At which share of Sn replaced by Pb does the volume per atom of SiGeSn (Ima2) reach 25.917 Å³, within 0.070 Å³? We answer this with calculations using PBEsol in VASP 6.6.1. Runs are available at 0, 25, 50, 75 and 100 % and at no other settings.

A first calculation at 100 % yields 26.517 Å³. The value from the first run, made at the end of the range, is too high. The remaining settings all lie on one side, so 75 % comes next. It yields 26.050 Å³. Since the last step helped but fell short, the next run is at 50 %, further along. It gives 25.886 Å³. We are now close enough to the target of 25.917 Å³, and the search is complete after three runs.

It helps to collect all the runs in one place, so the table below gives them in the order they were made.

| share replaced (%) | volume per atom (Å³) |
|---|---|
| 100 | 26.517 |
| 75 | 26.050 |
| 50 | 25.886 |